Rb2AgPO4 (P2_1/m): adjusting pressure to reach a given lattice parameter c

At what pressure does the lattice parameter c of Rb2AgPO4 (P2_1/m) reach 7.651 Å, within 0.009 Å? We answer this with PBEsol calculations in VASP. Calculations can only be run at the following settings: 0, 3, 6 and 9 GPa.

At 0 GPa the result is 7.837 Å. The value so far is too high. Since pressure usually shortens the lattice parameters, the next run uses 3 GPa, which gives 7.756 Å. From the last two runs, a linear estimate gives roughly 6.9 GPa. The run at 6 GPa, the closest available, yields 7.700 Å. Linearly, the target should lie near 8.6 GPa. The closest setting available is 9 GPa, and it gives 7.655 Å. That is within the tolerance of the target, so the search stops here.